**The pressure required for a target lattice parameter c of GeSiC2 (P3m1)**

The lattice parameter c of GeSiC2 (P3m1) should reach 20.4166 Å, within 0.0100 Å. The pressure needed for this is found from PBEsol calculations in VASP. Calculations are available only at the following settings: 0, 2, 4 and 8 GPa.

At 0 GPa, the first run yields 20.6603 Å. The result is too high, and because pressure usually shortens the lattice parameters, the next setting is 4 GPa. It yields 20.5313 Å.

A linear estimate from the last two runs points to about 7.6 GPa. The closest setting available is 8 GPa, which gives 20.4119 Å. At 8 GPa, the result of 20.4119 Å meets the target. In all, three runs were made.

The runs appear in the table below in the order in which they were carried out.

| pressure (GPa) | c (Å) |
|---|---|
| 0 | 20.6603 |
| 4 | 20.5313 |
| 8 | 20.4119 |